Sought is the one among 10 crystals that contain indium whose band gap equals 0.563 eV within 0.070 eV. Each candidate is calculated in turn with r2SCAN using GPAW. All calculations use structures relaxed beforehand with PBEsol. Already available for all candidates is the mean atomic mass, listed here.

| candidate | structure | mean atomic mass (u) |
|---|---|---|
| VInC2 | P6_3mc | 47 |
| AlGaIn2Se6 | P-6m2 | 80 |
| Al5InAs6 | P3m1 | 58 |
| ZrInCu2 | Heusler | 83 |
| Al3Ga2In3N8 | Cm | 42 |
| Al3InAs3P | Cm | 56 |
| In4SeS3 | Pm | 79 |
| In3NiPd | P3m1 | 102 |
| HfIn | CsCl type | 147 |
| Ga4InP5 | I-4 | 55 |

Earlier results for crystals that contain indium show that those with a higher mean atomic mass mostly have a smaller band gap. This guides the choice of candidates.

The first candidate is Al3InAs3P, with a band gap of 1.752 eV. For ZrInCu2, chosen for its higher mean atomic mass of 83 u after a result that was too high, the calculation gives 0.000 eV. The last two results, joined by a straight line, point to a mean atomic mass of about 74 u. Taking In4SeS3 (79 u), the closest remaining, gives 1.070 eV. The next candidate, AlGaIn2Se6, has a higher mean atomic mass (80 u), as the last result was too high. It gives 0.000 eV. In total, four runs were made. The results of those runs and the rule used to choose candidates suggest that the wanted crystal should have a mean atomic mass from 79 u to 80 u. No candidate left untried lies in that range. The closest result was 1.070 eV, for In4SeS3.